We want to find, among 14 crystals that contain germanium, one whose volume per atom is 12.8 Å³ to within 0.7 Å³. Each candidate is calculated in turn with PET-MAD-S 1.6 in UPET.

Below we list the mean atomic mass of all candidates, which is already known.

| candidate | structure | mean atomic mass (u) |
|---|---|---|
| Si3GeSn2 | Imm2 | 65.72 |
| HfTi3Si2Ge2 | Pm | 65.44 |
| Si2Ge3Sn | Cmc2_1 | 65.46 |
| GePb2 | fluorite | 162.34 |
| Ta2GeSn | P3m1 | 138.31 |
| GePbB12 | P4/mmm | 29.25 |
| PdGe | P6_3/mmc | 89.53 |
| Ge2SeS | P4/nmm | 64.07 |
| ZrTaGe2 | Immm | 104.36 |
| GeBi2Te2Se2 | Imm2 | 129.10 |
| TiWSi2Ge2 | F222 | 72.19 |
| Ge3C | R3m | 57.48 |
| WMoSi2Ge2 | C2/m | 80.20 |
| Si7Ge | P3m1 | 33.65 |

Since earlier results for crystals that contain germanium show that a higher mean atomic mass mostly goes with a larger volume per atom, this trend serves as a guide in the search.

1. The first candidate is Si3GeSn2, and its volume per atom comes out as 25.2 Å³.
2. The result is too high. Following the rule of thumb, we pick GePbB12, which has a lower mean atomic mass of 29.25 u, and obtain 10.2 Å³.
3. A linear estimate from the last two results suggests a mean atomic mass near 35.57 u. The closest remaining candidate is Si7Ge, at 33.65 u, which yields 20.5 Å³.

A search of this kind can end without a result, and this one did. The rule that steered the search, together with the values already obtained, places the wanted mean atomic mass between 29.25 u and 33.65 u. None of the remaining candidates lies in that interval, and the closest result, 10.2 Å³, belonged to GePbB12.